## Which strain along [010] under uniaxial stress puts the uniaxial stress of Ge2SiN4 (Pm) where we want it

We want the strain along [010] under uniaxial stress at which Ge2SiN4 (Pm) has a uniaxial stress of −9.350 GPa, give or take 0.800 GPa. The runs below use LDA in VASP. Only the following settings are available for the runs: -2, -1, +1 and +2 %.

A first calculation at −1 % comes out at −4.312 GPa. At this point the result is too high. The physics helps here: more stretching needs more tensile stress. So −2 % is the sensible next step, and it returns −8.904 GPa. The result is within the tolerance around the target, which ends the search after two runs.